Finding a crystal with a given transverse speed of sound among crystals of four elements

Goal: a transverse speed of sound of 2.618 km/s (tolerance 0.070 km/s) among 14 crystals of four elements. Method: SevenNet-l3i5 in SevenNet 0.13.0, one candidate per run. I start from the mean nearest-neighbour distance of the candidates, which earlier calculations have already determined. The values are listed below.

```
candidate	mean nearest-neighbour distance (Å)
Hf6Co3NiSi6 (Cm)	2.4510
SnPb3Te3S (P4/mmm)	3.1055
La2ScAlO6 (R-3)	2.0478
GdAlGa2O6 (Cm)	1.8859
La2TeSO2 (Aem2)	2.4572
SiGeAs2O (Cc)	2.0011
TiFeNi3Pd3 (P-4m2)	2.6034
MgZn2Cd2Te5 (Imm2)	2.7526
Na2ZnGeO4 (C2/m)	2.0737
Ti3Mo3Si2C4 (P3m1)	2.2064
YBiSeO2 (Cmcm)	2.4936
Mg2ZnCdSe4 (P4/mmm)	2.7777
Ba2SrHf3O9 (P4/mmm)	2.2556
La2MnSiO6 (P-1)	1.9761
```

Among crystals of four elements, earlier results indicate that a larger mean nearest-neighbour distance usually comes with a lower transverse speed of sound. This tells me which candidate to try.

Starting candidate: Na2ZnGeO4, result 3.442 km/s. To bring the value down, I picked YBiSeO2, with a larger mean nearest-neighbour distance (2.4936 Å), and got 1.684 km/s. A straight line through the last two results puts the target at a mean nearest-neighbour distance of about 2.2705 Å. Of the remaining candidates, Ba2SrHf3O9 comes nearest (2.2556 Å), and it gave 3.508 km/s. The two latest results, joined by a straight line, point to a mean nearest-neighbour distance of roughly 2.3717 Å. I chose Hf6Co3NiSi6, whose mean nearest-neighbour distance of 2.4510 Å is closest, and got 2.607 km/s. This crystal is the one I was looking for.